Target: a volume per atom of 26.23 Å³ for Mg3Sb2 (P-3m1), within 0.03 Å³, reached by adjusting the strain along [0001] under uniaxial stress. Method: PBEsol, in SIESTA. Within this protocol, a run can be made at each of -1.6, -0.8, 0, +0.8 and +1.6 %, and at no setting outside this list.

At −1.6 %, the starting point, the calculation gives 25.97 Å³. Because stretching a crystal usually gives it more volume, a result that is too low tells us which side to search next. The protocol takes −0.8 % and obtains 26.08 Å³. A linear estimate from the last two points puts the target near +0.29 %, so the run is made at 0 %, the closest setting available, and gives 26.21 Å³. This value satisfies the tolerance, so the protocol stops at this point.

The table below lists all runs described above, in the order in which they were carried out.

| strain (%) | volume per atom (Å³) |
|---|---|
| −1.6 | 25.97 |
| −0.8 | 26.08 |
| 0 | 26.21 |